The task is to find, among 12 crystals of space group Pm that contain nitrogen, one with a band gap of 0.786 eV, within 0.060 eV. Candidates are calculated one after another with LDA in SIESTA. The mean atomic mass of each candidate is already known and is listed below.

```
candidate    mean atomic mass (u)
Ba3SrBr2N2                   85.9
Si3Sn3N8                     39.5
Nb3Al2GaN8                   36.7
Al2Ga3In3N8                  45.0
GaInN2                       53.1
GaInAsN                      68.4
In4SbAs2N                    93.1
HfTiMo2N2                    74.4
Nb3AlGa2N8                   39.8
AlGa3In4N8                   50.5
Al3Ga2InN6                   34.9
Zr3Hf3C2N2                   86.1
```

Among crystals of space group Pm that contain nitrogen, a higher mean atomic mass has mostly gone with a smaller band gap in earlier results. This guides which candidate to try next. We start with Zr3Hf3C2N2, which gives 0.000 eV. Since the result is below the target, the next candidate should have a lower mean atomic mass. We choose GaInAsN (68.4 u), which gives 0.000 eV. The value is too low. Al2Ga3In3N8, whose mean atomic mass is lower at 45.0 u, comes next and gives 1.254 eV. From a straight line through the two most recent results, the target corresponds to a mean atomic mass of about 53.7 u. The closest remaining crystal is GaInN2 (53.1 u), with a result of 0.525 eV. A linear estimate from the last two results places the target near a mean atomic mass of 50.2 u. The nearest remaining candidate is AlGa3In4N8 (50.5 u), which yields 0.745 eV. This matches the target of 0.786 eV within the tolerance, so this crystal is the one we were looking for, found after five runs.